**Search for the share of Ru replaced by Fe that gives ZnRu2Ge (P4/mmm) a target volume per atom**

The question is at which share of Ru replaced by Fe the volume per atom of ZnRu2Ge (P4/mmm) reaches 13.241 Å³, within 0.090 Å³. Calculations with PET-OMat-S in UPET answer it. No runs can be made at settings other than 0, 25, 50, 75 and 100 %.

At 75 %, the first run gives 12.731 Å³. This is below the target. A second point is needed to see the trend. It is taken at 50 % and gives 13.274 Å³. This lies within the tolerance. The search ends after two runs.